Which of 12 crystals that contain tantalum comes to a Fermi velocity of 3.24 ×10⁵ m/s, within 0.20 ×10⁵ m/s, was determined through successive revPBE calculations in SIESTA, one candidate per run. All calculations start from geometries that had been relaxed with PBEsol. The mean atomic mass of each candidate is already known and is listed in the following table.

| candidate | structure | mean atomic mass (u) |
|---|---|---|
| TaWCN | P4/mmm | 97.70 |
| HfTaSi2 | R-3m | 103.90 |
| TaNbCN | P4/mmm | 74.97 |
| TaFeRu2 | Heusler | 109.73 |
| ZrTaCN | P4/mmm | 74.55 |
| TaNi3 | I4/mmm | 89.26 |
| TiTaSi2 | R-3m | 71.25 |
| TaCo3 | Cu3Au type | 89.44 |
| TaAg3 | Cu3Au type | 126.14 |
| Ta2AsP | P-6m2 | 116.95 |
| ZrTaSi2 | R-3m | 82.09 |
| TaNbSi2 | R-3m | 82.51 |

In earlier results for crystals that contain tantalum, the Fermi velocity mostly falls as the mean atomic mass rises, and this relation guided which candidate came next.

1. For TiTaSi2, the first crystal calculated, the Fermi velocity is 4.69 ×10⁵ m/s.
2. This is too high, so a crystal with a higher mean atomic mass is taken next: TaNbSi2, with a mean atomic mass of 82.51 u. It gives 5.62 ×10⁵ m/s.
3. The value for TaNbSi2 departs from the expected trend, and the mean atomic mass is therefore not all that counts. Since the value exceeds the target, the next candidate is HfTaSi2, whose mean atomic mass is higher at 103.90 u. Its result is 5.41 ×10⁵ m/s.
4. The value being too high, the search turns to TaAg3, which has a higher mean atomic mass (126.14 u). Its calculated value is 2.21 ×10⁵ m/s.
5. A straight line through the last two results puts the target at a mean atomic mass of about 118.98 u. Of the remaining candidates, Ta2AsP comes closest with 116.95 u, and it gives 3.30 ×10⁵ m/s.

This crystal is therefore the one that was sought, and the search ended there.